Which of 13 crystals that contain aluminium had a Young's modulus of 144.6 GPa, within 7.0 GPa? To find out, we calculated the Young's modulus of one candidate at a time, using SevenNet-0 in SevenNet. Before starting, we collected the formation energy of every candidate from earlier calculations, as shown in the following table.

```
candidate	structure	formation energy (eV/atom)
AlFeNi6	P4/mmm	-0.2307
YAlN2	P4/mmm	-1.0949
Al8Cu3Rh	C2	-0.3527
Al3CuAg	P3m1	-0.0869
Hf2AlCu	P3m1	-0.1072
Al2CoRh	Heusler	-0.8574
Al2CuPt	P3m1	-0.2973
AlAs	zinc blende	-0.4974
ScAlInN3	P3m1	-0.8619
Al5Co2Rh3	C2/m	-0.9071
Hf5AlSiC3	R3m	-0.8447
ScTiAl2O6	R3	-3.0640
NbAlMoC	P-6m2	-0.3950
```

We used a trend seen in earlier results for crystals that contain aluminium: those with a higher formation energy mostly had a lower Young's modulus. This guided which candidate we picked.

As the first candidate we took Al2CuPt. The result was 60.9 GPa. Too low. We moved to a crystal with a lower formation energy and chose YAlN2, at −1.0949 eV/atom. Its result was 255.1 GPa. A straight line through the last two results put the target at a formation energy of about −0.6411 eV/atom. Of the candidates left, AlAs came nearest (−0.4974 eV/atom), and it gave 89.9 GPa. A straight line through the last two results gave about −0.6952 eV/atom for the formation energy we needed. The closest candidate still available was Hf5AlSiC3, at −0.8447 eV/atom, and it gave 185.6 GPa. This search did not find a crystal, and it is worth seeing why it stopped. The results so far, read through the search rule, placed the wanted formation energy between −0.8447 eV/atom and −0.4974 eV/atom, and no untried candidate lay in that range. The closest one was Hf5AlSiC3, with 185.6 GPa. In total the search took four runs.